## Looking for a target Fermi velocity among crystals of space group R3m that contain carbon

The goal: among 8 crystals of space group R3m that contain carbon, find a Fermi velocity of 5.5 ×10⁵ m/s. Within 0.1 ×10⁵ m/s is fine. The Fermi velocity comes from TPSS, run in VASP, candidate by candidate. Before these runs, the structures had already been relaxed, using PBEsol.

For each candidate we already know the mean atomic mass. Here it is:

| candidate | mean atomic mass (u) |
|---|---|
| HfTiCO | 63.59 |
| HfTaCN | 96.36 |
| HfTiSiC | 66.61 |
| NbSiC2 | 36.25 |
| TaNbC2 | 74.47 |
| HfTiCN | 63.09 |
| HfVCN | 63.86 |
| TaWCN | 97.70 |

Here is a useful trend. Among crystals of space group R3m that contain carbon, when the mean atomic mass is higher, the Fermi velocity is mostly higher too. Earlier results show this. We follow it.

The first run is NbSiC2, and it gives 3.4 ×10⁵ m/s. The value is too low, so we move to a higher mean atomic mass. We take HfVCN (63.86 u) and get 4.1 ×10⁵ m/s. Below target. Next is TaNbC2, whose mean atomic mass is higher, at 74.47 u. We get 5.5 ×10⁵ m/s. So this is the crystal we were looking for.